The question is at which biaxial strain in its plane the density of states near the Fermi level of HfPbPN (single layer) reaches 0.195 states/eV per atom, within 0.010 states/eV per atom. Calculations with LDA in PySCF 2.15.1 answer it. The geometries come from a prior relaxation with PBE. Runs are possible only at the following settings: -3, -1.5, 0, +1.5 and +3 %.

Run 1: 0 %. Result: 0.339 states/eV per atom. This value is too high. One run does not show which way to go. A second run is therefore made at +1.5 %. It gives 0.281 states/eV per atom. A straight line through the last two runs reaches the target at about +3.7 %. The nearest available setting is +3 %. It gives 0.193 states/eV per atom. This lies within the tolerance. The search ends after three runs.